## Finding a set maximum zone-centre phonon frequency without LO shift among crystals that contain palladium

This search covers 17 crystals that contain palladium. The target maximum zone-centre phonon frequency without LO shift is 874.3 cm⁻¹, within 10.0 cm⁻¹. Candidates are calculated one after the other with LDA in VASP. Table: mean nearest-neighbour distance for each candidate, from earlier calculations.

| candidate | structure | mean nearest-neighbour distance (Å) |
|---|---|---|
| AuHgPd2 | Heusler | 2.750 |
| NiPdSi | half-Heusler | 2.376 |
| PdSn2 | fluorite | 2.769 |
| Al2AuPd | Heusler | 2.667 |
| Be5Pd | F-43m | 2.203 |
| Li2AgPd | Heusler | 2.562 |
| FePd | CsCl type | 2.567 |
| PdTe | NiAs type | 2.764 |
| PdPt3Si4 | Pm | 2.413 |
| LiPd2Sn | Heusler | 2.684 |
| GaPd2 | P-62m | 2.556 |
| Fe4Co3Pd | Im-3m | 2.444 |
| SrPd2As2 | I4/mmm | 2.669 |
| CuPd2Sn | Heusler | 2.676 |
| BaPd5 | P6/mmm | 2.738 |
| Pd2Si | antifluorite | 2.435 |
| SrPd5 | P6/mmm | 2.717 |

The choice uses a trend seen before in crystals that contain palladium. Crystals of this kind with a larger mean nearest-neighbour distance mostly have a lower maximum zone-centre phonon frequency without LO shift.

1. Run 1 is for FePd. It gives 180.3 cm⁻¹.
2. Below the target. Next candidate: NiPdSi, with a smaller mean nearest-neighbour distance of 2.376 Å. Result: 299.9 cm⁻¹.
3. The result is too low. Next is a crystal with a smaller mean nearest-neighbour distance: Be5Pd, with 2.203 Å. It gives 879.0 cm⁻¹.

It matches 874.3 cm⁻¹ within the tolerance. The search ends with this crystal.